Among 11 films with (11-20) faces, we seek one whose ionisation energy is 4.802 eV, to within 0.050 eV. Each candidate is calculated in turn with PBEsol, using VASP. We begin from the values of mean nearest-neighbour distance found in earlier calculations, which are given for each candidate in the table.

\begin{tabular}{lrrr}
\hline
candidate & crystal structure & film & mean nearest-neighbour distance (Å) \\
\hline
Ga3AlN4(11-20) & P3m1 & 6.3 Å & 1.858 \\
GaAl3N4(11-20) & P3m1 & 7.8 Å & 1.851 \\
CdAs2O6(11-20) & P-31m & 4.9 Å & 1.799 \\
BiSb(11-20) & R3m & 8.9 Å & 2.979 \\
Sn2TeSe(11-20) & R-3m & 4.3 Å & 2.794 \\
MgZnSeS(11-20) & P3m1 & 8.0 Å & 2.365 \\
AlIn2Sb2N(11-20) & P3m1 & 6.2 Å & 2.353 \\
ScAgS2(11-20) & R3m & 7.4 Å & 2.430 \\
TaCuO3(11-20) & R-3c & 7.8 Å & 1.879 \\
Al2GaSbAs2(11-20) & P3m1 & 8.3 Å & 2.481 \\
Be3HgSe2S2(11-20) & R3m & 5.5 Å & 2.156 \\
\hline
\end{tabular}

The choice is guided by a tendency seen in earlier results for films with (11-20) faces: a larger mean nearest-neighbour distance mostly goes with a lower ionisation energy. The first candidate is BiSb(11-20). Its ionisation energy comes out as 4.362 eV. As the result is too low, we proceed to Al2GaSbAs2(11-20), whose mean nearest-neighbour distance of 2.481 Å is smaller. The calculation gives 5.028 eV. This is too high, so a crystal with a larger mean nearest-neighbour distance is taken next: Sn2TeSe(11-20), with a mean nearest-neighbour distance of 2.794 Å. It gives 4.770 eV. This meets the requirement, and the search is complete after three runs.